Searching crystals that contain aluminium for a wanted band gap

Using VASP 6.6.1 with AM05, I went through 9 crystals that contain aluminium one at a time to find one with a band gap of 1.0 eV, within 0.1 eV. All structures come from an earlier relaxation with PBEsol. The candidates, with their mean atomic mass, which is known already:

```
candidate    structure  mean atomic mass (u)
AlInCu2O4         C2/m                 41.61
Al5NiCu            R3m                 36.74
AlGaIn2O6           Cm                 42.23
Mn3Al            Pm-3n                 47.95
Al2SnO5           Cmcm                 31.58
ScAlInN3          P3m1                 38.13
Al4CoNi3            R3                 42.87
Sc2Al2GaN5        Imm2                 28.36
ScAlIn4As5N       P3m1                 76.65
```

Past results on crystals that contain aluminium point one way. A higher mean atomic mass usually comes with a smaller band gap, and that helps decide what to try. Candidate 1 is ScAlInN3, with a band gap of 1.6 eV. The result is above the target, so the next candidate should have a higher mean atomic mass. Al4CoNi3 has 42.87 u and comes out at 0.0 eV. The last two results, joined by a straight line, point to a mean atomic mass of about 39.91 u. Among the candidates left, AlInCu2O4 is nearest, with 41.61 u, and gives 1.0 eV. That is the one. Finished after three runs.